### Finding a target minimum direct gap among crystals that contain oxygen

Among 14 crystals that contain oxygen, we seek one whose minimum direct gap is 3.911 eV, to within 0.200 eV. Runs in GPAW 26.7.0 with HSE06@PBE give the minimum direct gap candidate by candidate. These calculations use structures relaxed earlier with PBE.

For every candidate, the mean atomic mass is known in advance:

```
candidate          mean atomic mass (u)
NaAlSiO4 (P6_3)                   20.29
Sr4NbAsO8 (C2/m)                  46.16
BeO (wurtzite)                    12.51
Ta2Pb2O7 (Fd-3m)                  80.75
SiGe3O8 (P2)                      31.16
Na2SO4 (Fddd)                     20.29
MgHfAl2O6 (Imm2)                  35.28
Hg3Cl2O2 (P2_1/c)                100.67
BaSn2PbO6 (Amm2)                  67.79
Ba2TaBiO6 (Fm-3m)                 76.06
SiGe2SnO8 (P2)                    35.00
La5YO9 (R3)                       61.83
BaAl2SnO6 (R32)                   40.60
Sr3ZrSn2O9 (Cmmm)                 49.03
```

In crystals that contain oxygen, a higher mean atomic mass usually comes with a smaller minimum direct gap, according to earlier results. The search relies on this.

1. The first calculation treats Sr4NbAsO8 and yields 2.059 eV.
2. The value is too low. Next comes NaAlSiO4, with a lower mean atomic mass of 20.29 u, and it gives 5.796 eV.
3. A straight line through the last two results puts the target at a mean atomic mass of about 33.34 u. Of the remaining candidates, SiGe2SnO8 comes closest (35.00 u) and gives 3.584 eV.
4. The last two results, joined by a straight line, call for a mean atomic mass near 32.83 u. Among the candidates left, SiGe3O8 at 31.16 u comes nearest and gives 3.902 eV.

This is the crystal sought. The search takes four runs in all.